The question for Hf4Ti3N7 (C2/m) is at which strain along [010] under uniaxial stress its transverse strain reaches -0.30 %, within 0.06 %. We answer it with PET-OMAD-S calculations in UPET 0.3.1. We cannot choose the setting freely, because runs are possible only at -2, -1, +1 and +2 %.

Our first run is at -1 %. It gives 0.28 %. As a crystal that is stretched in one direction usually shrinks across it, and the present value is too high, the search moves towards +2 %. With this setting we obtain -0.56 %. A linear estimate based on the last two runs places the target at roughly +1.1 %. At +1 %, the closest setting we can use, the result is -0.28 %. This is within the tolerance of the target, so the search ends here.